## Target lattice parameter a for WMoTe3Se (P3m1): search over pressure

At which pressure does the lattice parameter a of WMoTe3Se (P3m1) come to 3.402 Å, within 0.002 Å? Calculations with LDA in Quantum ESPRESSO are used to answer this. Runs can be performed at 0, 1, 2 and 3 GPa, and at no other setting.

A first calculation at 0 GPa gives 3.427 Å.

It is known that pressure usually shortens the lattice parameters. As the value was too high, the search moved to 2 GPa, and the result was 3.401 Å.

This lies within the tolerance of the target value, and the search ends here.

Between the runs, the interpolated setting for exactly 3.402 Å is about 1.92 GPa.